## Locating a prescribed shear modulus among crystals of space group C2/m

Of 8 crystals of space group C2/m, one with a shear modulus of 25.10 GPa, within 0.60 GPa, is sought. Each candidate is calculated in turn with rVV10 in the unnamed plane-wave code.

Formation energy of the candidates, from earlier calculations:

| candidate | formation energy (eV/atom) |
|---|---|
| Ge3As2P | -0.02 |
| Ga2Se5 | -0.36 |
| MgMnBr2Cl2 | -1.53 |
| SiP | -0.14 |
| SbAsS3 | -0.28 |
| MnCoBr2Cl2 | -0.88 |
| Ga2S5 | -0.47 |
| MnZnBr2Cl2 | -1.13 |

For crystals of space group C2/m, earlier results indicate that formation energy and shear modulus mostly rise together: a higher formation energy usually means a higher shear modulus. The next candidate is picked on this basis.

Run 1, MgMnBr2Cl2: 10.97 GPa. Since the last result is too low, the next candidate has a higher formation energy: Ga2Se5, at -0.36 eV/atom, giving 14.18 GPa. Too low. Next candidate, higher in formation energy: SiP (-0.14 eV/atom), with 25.63 GPa. The result matches the target 25.10 GPa, so this is the crystal looked for. The search stops after three runs.